Finding the pressure at which Cd4Te2SeS (Pm) reaches a target lattice parameter b

For Cd4Te2SeS (Pm), the pressure is varied until the lattice parameter b comes to 4.4281 Å, within 0.0030 Å. The calculations use PBEsol in CP2K. No settings other than 0, 0.5, 1 and 2 GPa can be run.

At 2 GPa, the result is 4.3683 Å. Because pressure usually shortens the lattice parameters, a value that is too low calls for a move toward 0.5 GPa. That run gives 4.4117 Å.

A linear estimate from the last two runs puts the target near −0.07 GPa. The next run is at 0 GPa, the closest setting available, and gives 4.4276 Å. That meets the target of 4.4281 Å. Search complete.